We seek the number of layers at which MoSe2 (P6_3/mmc) has a minimum direct gap of 1.537 eV. A deviation of 0.005 eV is accepted. The minimum direct gap is calculated with LDA, using CP2K. The choice of setting is limited. A run can be made at 1, 2, 3 and 4 layers only.

The search starts at 1 layer, which gives 1.632 eV. The value from the first run is too high. That run used the outermost setting, so nothing lies further in that direction. We therefore turn to 3 layers, and obtain 1.549 eV. The last step went the right way, but not far enough. The next run is at 4 layers, further on. It gives 1.536 eV. The result is close enough to 1.537 eV. The search is complete after three runs.